# Control of the density of GaN (wurtzite) by share of N replaced by As

Using Quantum ESPRESSO with PBEsol, we search for the share of N replaced by As that brings the density of GaN (wurtzite) to 5.83 g/cm³ within 0.04 g/cm³. The accessible settings are restricted to 0, 12.5, 50, 87.5 and 100 %.

We begin at 87.5 % and obtain 5.43 g/cm³. A second point is needed, as the value is too low and its trend unknown. At 12.5 %, it is 6.06 g/cm³.

From a straight line through the last two points, the target lies near 40 %. The run at 50 %, closest to it, yields 5.81 g/cm³. This satisfies the tolerance, and the search is complete after three runs.

The complete sequence of runs is given in the following table.

| share replaced (%) | density (g/cm³) |
|---|---|
| 87.5 | 5.43 |
| 12.5 | 6.06 |
| 50 | 5.81 |